Matching a wanted formation energy within crystals that contain iron

Which of 13 crystals that contain iron has a formation energy of −0.553 eV/atom, within 0.020 eV/atom? Candidates are calculated one at a time, using PBEsol in VASP. The mean atomic mass of all candidates is already at hand:

```
candidate      structure  mean atomic mass (u)
FeCoSb2PS             Pm                    70
Fe2Co3Pt3           R-3m                   109
FeCo2Ni4Cu          Pmm2                    59
Ti2MnAl2FeNi2      P-4m2                    47
FeNi3               C2/m                    58
LiFeNi3AgO8          R3m                    34
Fe2PdPt           I4/mmm                   103
MnFe2Ni5            C222                    58
Fe3Ni2Rh            P3m1                    65
Ga2FeS4            P-42m                    46
ZrAlFe4             Pmma                    57
Fe2CoCu3Pt2         Pmm2                    94
MnFe2PtGe2          P3m1                    84
```

For crystals that contain iron, mean atomic mass and formation energy tend to rise together. Earlier results show a higher mean atomic mass mostly paired with a higher formation energy. This steers the choice.

Candidate one is MnFe2Ni5. Result: −0.006 eV/atom.

The result is too high. Next is LiFeNi3AgO8, with a lower mean atomic mass (34 u). It gives −1.027 eV/atom.

By a linear estimate, the target lies near a mean atomic mass of 45 u. The next candidate is Ga2FeS4 (46 u), the closest left. It gives −0.558 eV/atom.

This crystal fits the requirement. No further candidates are needed.